A worked example: screening crystals that contain aluminium by transverse speed of sound

Which of these 12 crystals that contain aluminium has a transverse speed of sound of 2.58 km/s, to within 0.10 km/s? To find out, we calculate the transverse speed of sound for one candidate at a time, using PET-OMat-S+D3(BJ) in UPET. We already know the mean atomic mass of every candidate. It is shown in the table below.

<table>
<tr><th>candidate</th><th>mean atomic mass (u)</th></tr>
<tr><td>AlGaInAs3 (Cm)</td><td>72.7</td></tr>
<tr><td>AlGaInN3 (Cm)</td><td>42.3</td></tr>
<tr><td>Al2InSbP2 (Imm2)</td><td>58.7</td></tr>
<tr><td>AlGa2BN4 (P-42m)</td><td>29.2</td></tr>
<tr><td>AlGaInP3 (Cm)</td><td>50.7</td></tr>
<tr><td>Al2Ga5InSb8 (Cm)</td><td>93.2</td></tr>
<tr><td>ScAl2Ga2N5 (P1)</td><td>30.8</td></tr>
<tr><td>AlGa5As2P4 (Cm)</td><td>54.1</td></tr>
<tr><td>YAlGa2N4 (I-4)</td><td>38.9</td></tr>
<tr><td>AlGa3InAsP4 (Cm)</td><td>55.0</td></tr>
<tr><td>Al4B3P7 (Cm)</td><td>25.5</td></tr>
<tr><td>Al4GaSb4As (Cm)</td><td>74.0</td></tr>
</table>

When we choose among the candidates, a pattern from earlier results helps. In crystals that contain aluminium, those with a higher mean atomic mass mostly have a lower transverse speed of sound. We start with Al2Ga5InSb8, whose transverse speed of sound comes out as 2.24 km/s. Since the value is too low, a crystal with a lower mean atomic mass is chosen next. This is Al4GaSb4As, with 74.0 u, and it gives 2.63 km/s. That is within the tolerance, which means we have found the crystal we wanted.